We seek the strain along [001] under uniaxial stress at which the band gap of BaO2 (I4/mmm) comes to 2.09 eV, within 0.01 eV. Each run is a calculation with PBEsol in the unnamed code. Runs are possible at -0.75, 0, +0.75 and +1.5 % and at no other setting.

A first calculation at 0 % gives 2.06 eV.

The result lies below the target. A single run cannot reveal the trend, so the next run is at +0.75 %. The value there is 2.09 eV. The tolerance is satisfied. The search therefore ends.